The lattice parameter a of YNbO4 (I-4m2) is to reach 4.00 Å, within 0.01 Å, by a suitable choice of pressure. Calculations with PET-MAD-S 1.6+D3(BJ) in UPET find it. Runs are possible only at 0, 4, 8 and 12 GPa.

Start at 4 GPa: the result is 3.98 Å. With the value too low and given that pressure usually shortens the lattice parameters, the search moves to 0 GPa. Result: 4.00 Å. This matches 4.00 Å within the tolerance, which ends the search.